The task is to determine the share of P replaced by N at which the mean nearest-neighbour distance of BP (zinc blende) reaches 1.5625 Å, within 0.0200 Å. This is addressed by calculations with PBE+D3(BJ) in SIESTA. Only the following settings can be evaluated: 0, 33.3, 66.7 and 100 %.

At 33.3 %, the initial run gives 1.7187 Å. The result lies above the target. To establish the direction, a second run is carried out at 100 %, which yields 1.5641 Å. This is within the tolerance of the target, and the search ends.